For CaO (rock salt), which shear strain between [110] and [001] gives a band gap of 3.438 eV, within 0.004 eV? We answer this with calculations in VASP 6.6.1, using PBEsol. Runs are possible at 0, +1.5, +3 and +4.5 % and at no other settings.

At +1.5 %, the starting point, the result is 3.499 eV. The result exceeds the target, but it does not tell us which way to go. A second run at +4.5 % gives 3.438 eV. Since this is close enough to 3.438 eV, the search ends at this point.